This search looks for the share of Pd replaced by Pt at which the lattice parameter a of LaPd5 (P6/mmm) comes to 5.371 Å, within 0.001 Å, using PBEsol in the unnamed code. Our setup supports runs at 0, 40, 60, 80 and 100 % only.

Starting at 100 %, the calculation gives 5.380 Å.
The first run uses a setting at the end of the available range and gives a value that is too high. Only settings on one side remain, so the next run uses 60 %, which gives 5.367 Å.
A straight line through the last two runs reaches the target at about 72 %. The nearest available setting is 80 %, which gives 5.374 Å.
The search ends without a match. 60 % and 80 % are adjacent settings whose results enclose the target of 5.371 Å, but neither lies within the tolerance. The best result comes from 80 %, which gives 5.374 Å. Interpolating linearly, the target corresponds to about 71 %.